The question is at which biaxial strain in the (001) plane the strain normal to the plane of ZnAl2O4 (spinel) reaches −1.477 %, within 0.300 %. It is answered by SevenNet-0 calculations in SevenNet. Only the settings -2.4, -1.2, +1.2 and +2.4 % can be used for the runs.

A starting run at −1.2 % yields 1.381 %. Because a crystal that is stretched in a plane usually gets thinner across it, a value that is too high indicates on which side the next setting should lie. The setting +1.2 % was taken and yielded −1.354 %. The result lies close enough to the target, and no further runs are needed. In total, two runs were made.